At which strain along [100] under uniaxial stress does the minimum direct gap of SiGe2SnO8 (Cmmm) reach 1.82 eV, within 0.01 eV? Calculations with PBEsol in VASP answer this. The settings available for runs are -1.5, -1, -0.5 and 0 %, and no others.

The first run, at -1.5 %, gives 1.85 eV. The first run at an extreme setting gave a value that was too high. This leaves settings on one side only. We therefore try -1 %. The result is 1.82 eV. This falls within the tolerance of the target value, 1.82 eV. The search ends after two runs.